Dependence of the volume per atom of Ge13Pb3 (P3m1) on pressure

Calculations with PET-OMat-S, performed in UPET, are used to determine the pressure at which Ge13Pb3 (P3m1) attains a volume per atom of 26.82 Å³, within 0.10 Å³. Runs are restricted to the settings 0, 1, 2 and 4 GPa.

A first calculation at 2 GPa gives a value of 26.35 Å³. At this stage the result was too low. It is known that pressure lowers the volume per atom. Accordingly, the search moved to 0 GPa, where the calculated value was 27.44 Å³. Drawing a straight line through the two latest results gives about 1.1 GPa for the target. The run is made at 1 GPa, the nearest available setting, and yields 26.87 Å³. As this is within the tolerance of the target value, no further runs were made. The search required three runs.